This search looks for the biaxial strain in the (001) plane that gives CsPbI3 (Pnma) a density of 4.787 g/cm³, within 0.007 g/cm³. All runs use SevenNet-0 in SevenNet. Runs can only be done at the following settings: -0.75, 0, +0.75 and +1.5 %.

At 0 %, the first calculation gives 4.842 g/cm³. Given that stretching a crystal usually lowers its density, and with the last value too high, the search moves on to +0.75 %. That run gives 4.802 g/cm³. The last step went the right way but not far enough, so we go further, to +1.5 %. It gives 4.765 g/cm³. Neither +0.75 % nor +1.5 % gets within the tolerance, even though the target of 4.787 g/cm³ lies between their results and no other setting sits between them. +0.75 % comes closest with 4.802 g/cm³. Drawing a straight line between the two results gives about +1.05 % for the target.